For YC2 (I4/mmm), we search for the strain along [001] under uniaxial stress that gives a density of 4.72 g/cm³, with a tolerance of 0.01 g/cm³. The calculations use PBEsol in VASP. The available settings are -3, -2, -1 and 0 %. Nothing in between can be computed.

Starting at 0 %, we obtain 4.64 g/cm³. A value that is too low has to be corrected, and because stretching a crystal usually lowers its density, the correction means going to -1 %. That run gives 4.68 g/cm³. Fitting a straight line to the last two points gives about -2.0 %. The closest setting we can use is -2 %, with a result of 4.72 g/cm³. This value is close enough to the target, and we stop after three runs.